Question: at which pressure does the density of SiSn6C5 (Cm) come to 6.718 g/cm³, within 0.030 g/cm³? I answer it with PBEsol calculations in the unnamed code. I can only run the calculation at 0, 2, 4 and 6 GPa.

First run, at 0 GPa: 6.105 g/cm³. So far the result is too low. I know that pressure raises the density. That points to 4 GPa, and there I got 6.776 g/cm³.

Bracketed by 0 GPa and 4 GPa. I try 2 GPa, which lies between, and get 6.633 g/cm³. No setting meets the tolerance. The target lies between the results of 2 GPa and 4 GPa, but neither is close enough. The closer one is 4 GPa, with 6.776 g/cm³. A straight line between the two results reaches 6.718 g/cm³ at about 3.2 GPa.